The biaxial strain in the (001) plane at which the volume per atom of ScNbO4 (P2/c) reaches 11.802 Å³ within 0.030 Å³ is sought. It is determined by r2SCAN calculations with VASP 6.6.1. The settings available for runs are limited to -2, -1, 0, +1 and +2 %.

Starting at 0 %, the result is 11.685 Å³. It is known that stretching a crystal usually gives it more volume. With the current value too low, +1 % was therefore chosen next, and 11.819 Å³ was obtained. The target of 11.802 Å³ is thus met within the tolerance, and the search is concluded after two runs.